This search looks for the biaxial strain in the (001) plane that gives ZrHfTi2O8 (Imm2) a density of 5.64 g/cm³, allowing 0.01 g/cm³. All runs are done in MACE with MACE-MPA-0. Runs are possible only at the following settings: -0.8, 0, +0.8 and +1.6 %.

A first calculation at +0.8 % gives 5.71 g/cm³.

+1.6 % is chosen next because the value so far is too high and stretching a crystal usually lowers its density. It gives 5.64 g/cm³.

The run at +1.6 % gives 5.64 g/cm³, which meets the target of 5.64 g/cm³. The search is complete after two runs.